**Search for a given band gap among crystals that contain calcium**

Among 10 crystals that contain calcium, the one sought has a band gap of 6.32 eV, allowing 0.30 eV. Its band gap is obtained candidate by candidate with PBE in Quantum ESPRESSO 7.5.

The table lists the formation energy for each candidate, known from earlier calculations.

| candidate | formation energy (eV/atom) |
|---|---|
| CaMg2 (P6_3/mmc) | -0.114 |
| CaMgF4 (Pmn2_1) | -3.637 |
| Ba2CaZrHf2O9 (Amm2) | -3.297 |
| Sr3CaF8 (Pm-3m) | -3.927 |
| Ca2ZrFeO6 (Fm-3m) | -2.550 |
| BaSrCa2Nb4O12 (I4mm) | -2.789 |
| Ca2SiO4 (I4/mmm) | -2.872 |
| SrCaZrTiO6 (F-43m) | -3.135 |
| Ba3CaMg2B3O9F3 (R3) | -2.982 |
| Ca2Hg3Ge (R-3m) | -0.299 |

In earlier results for crystals that contain calcium, crystals whose formation energy is higher mostly had a smaller band gap. The search follows this rule within the family.

1. Starting with Ca2Hg3Ge gives 0.00 eV.
2. Since the result falls short of the target, Ba2CaZrHf2O9 follows, its formation energy being lower at -3.297 eV/atom. The result is 3.54 eV.
3. With the result too low, Sr3CaF8 is chosen for its lower formation energy of -3.927 eV/atom. It returns 6.75 eV.
4. A straight line through the last two results puts the target at a formation energy of about -3.843 eV/atom. Of the remaining candidates, CaMgF4 comes nearest (-3.637 eV/atom) and gives 6.37 eV.

With this result, the crystal sought has been found, and the search stops after four runs.